## CaCN2 (R-3m): setting density by share of Ca replaced by Mg

CaCN2 (R-3m): the share of Ca replaced by Mg that gives a density of 2.395 g/cm³ within 0.007 g/cm³ is sought. Each run uses PET-OMAD-S in UPET. Runs are possible only at 0, 33.3, 66.7 and 100 %.

The starting run, at 0 %, yields 2.331 g/cm³.

Run one sat at the edge of the available settings and came out too low. With one side left to search, 66.7 % is next. Result: 2.436 g/cm³.

A straight line through the last two runs reaches the target near 41 %. Nearest available setting 33.3 % gives 2.390 g/cm³.

This is within tolerance of the target, so the search ends.